**Volume per atom of Al2AsP (R3m) as a function of biaxial strain in the (0001) plane**

Aim: find the biaxial strain in the (0001) plane at which Al2AsP (R3m) has a volume per atom of 22.4 Å³, within 0.1 Å³. Method: PBEsol, run in VASP. Runs are possible only at 0, +1.2, +2.4 and +3.6 %.

The first run, at +1.2 %, gives 22.0 Å³.

The value so far is too low. Since stretching a crystal usually gives it more volume, the next setting is +2.4 %, on the side this points to. It gives 22.4 Å³.

The result is within the tolerance. The search is complete after two runs.